The aim is to find the pressure at which the volume per atom of NaBiO2 (P4mm) reaches 13.9 Å³, within 0.1 Å³. This is determined by calculations with PBE in GPAW 26.7.0. Runs can be performed at 0, 2.5, 5 and 7.5 GPa, and at no other setting.

A first calculation at 0 GPa gives 16.9 Å³. It is known that pressure lowers the volume per atom. As the value was too high, the search moved to 2.5 GPa, and the result was 15.3 Å³.

The linear estimate from the last two runs is about 4.7 GPa. The run is made at 5 GPa, the nearest available setting, and gives 14.5 Å³. Linear estimation from the last two runs places the target near 6.9 GPa. The closest available setting, 7.5 GPa, gives 13.9 Å³. This is within the tolerance, and the search was stopped after four runs.